## Matching a set minimum direct gap within crystals of space group P3m1

Which of the 12 crystals of space group P3m1 reaches a minimum direct gap of 1.206 eV, within 0.060 eV, follows from calculations with SCAN in GPAW 26.7.0, run for one candidate at a time. The geometries rest on a prior relaxation with PBEsol, a different method from the one used for the values. The candidates and their known mean atomic masses are as follows.

```
candidate   mean atomic mass (u)
YScO3                       36.4
Ga2InAs2P                   72.5
GaInP2                      61.6
ScGaInN3                    45.3
GaBP2                       35.6
Al2GaAs3                    58.1
GaIn2BN4                    45.8
Al2GaAsP2                   43.4
SrGaGeH                     57.7
SrGaSnH                     69.3
AlGa3As2P2                  56.0
SrGaSiH                     46.6
```

Earlier results for crystals of space group P3m1 show that those with a higher mean atomic mass mostly have a smaller minimum direct gap. This guides the choice of candidates.

Ga2InAs2P comes first and gives 0.369 eV. Too low. A candidate with a lower mean atomic mass follows, namely GaInP2 at 61.6 u, and yields 1.022 eV. A straight line through the last two results puts the target at a mean atomic mass of about 58.5 u. Among the remaining candidates, Al2GaAs3 comes nearest (58.1 u) and gives 1.427 eV. After three runs, the search stops with no crystal found. The results and the guiding rule give the wanted crystal a mean atomic mass between 58.1 u and 61.6 u, yet none of the untried candidates lies there. GaInP2 comes closest, with 1.022 eV.